Finding a crystal of the right density among crystals that contain nitrogen

Among 10 crystals that contain nitrogen, we look for one whose density is 5.838 g/cm³, allowing 0.500 g/cm³. Each candidate's density is calculated in turn using PBE+D4 in VASP 6.6.1.

For each candidate, the mean atomic mass is known in advance, as the following table shows.

```json
[
  {"candidate": "BN (zinc blende)", "mean atomic mass (u)": 12},
  {"candidate": "CaIrN2 (R-3m)", "mean atomic mass (u)": 65},
  {"candidate": "HfN (rock salt)", "mean atomic mass (u)": 96},
  {"candidate": "TaN (P6/mmm)", "mean atomic mass (u)": 97},
  {"candidate": "Lu2BiN2 (I4/mmm)", "mean atomic mass (u)": 117},
  {"candidate": "Ba4Sb2N (I4/mmm)", "mean atomic mass (u)": 115},
  {"candidate": "GaN (zinc blende)", "mean atomic mass (u)": 42},
  {"candidate": "BN (P6_3/mmc)", "mean atomic mass (u)": 12},
  {"candidate": "NaCN (Imm2)", "mean atomic mass (u)": 16},
  {"candidate": "ZrN (rock salt)", "mean atomic mass (u)": 53}
]
```

Earlier results for crystals that contain nitrogen show that those with a higher mean atomic mass mostly have a higher density, and we use this to guide the choice of the next candidate.

1. Beginning with CaIrN2, we find a density of 9.405 g/cm³.
2. Since the result is above the target, we turn to a crystal with a lower mean atomic mass, namely GaN (42 u). It gives 6.098 g/cm³.

We have therefore found the crystal in question and can stop here.